The hunt through crystals that contain zirconium for a given formation energy

To find which of 16 crystals that contain zirconium reaches a formation energy of −0.4540 eV/atom, to within 0.0500 eV/atom, the candidates go through PBE+D3(BJ) calculations in VASP one at a time. From earlier calculations, the mean nearest-neighbour distance of each candidate is already known:

| candidate | structure | mean nearest-neighbour distance (Å) |
|---|---|---|
| Zr4TeSe6S | Pm | 2.664 |
| ZrSnTeSe3 | P2_1/m | 2.716 |
| ZrHfTe2Se2 | Pm | 2.733 |
| ZrSn2Se6 | C2/m | 2.705 |
| Zr2Br5Cl3 | P1 | 2.490 |
| ZrHf2Te3Se3 | Cm | 2.731 |
| ZrSiTe | P4/nmm | 2.767 |
| ZrSn4S10 | P-3m1 | 2.577 |
| ZrTiBr2N2 | Pmm2 | 2.260 |
| ZrTe5 | Cmcm | 2.899 |
| ZrHfVS6 | P3m1 | 2.487 |
| ZrTeSe | P-3m1 | 2.750 |
| CaZrI2O2 | P4mm | 2.522 |
| Zr2BrN2Cl | R3m | 2.362 |
| ZrTe2 | Cmce | 2.889 |
| ZrHfTiS6 | P3m1 | 2.504 |

Earlier results for crystals that contain zirconium show that those with a larger mean nearest-neighbour distance mostly have a higher formation energy. This guides the choice of the next candidate.

For ZrSiTe, the first candidate, the result is −0.8868 eV/atom. The value falls short, which calls for a larger mean nearest-neighbour distance. Next comes ZrTe5, with 2.899 Å, and it yields −0.4749 eV/atom. That matches the target of −0.4540 eV/atom within the tolerance, so the search ends with this crystal.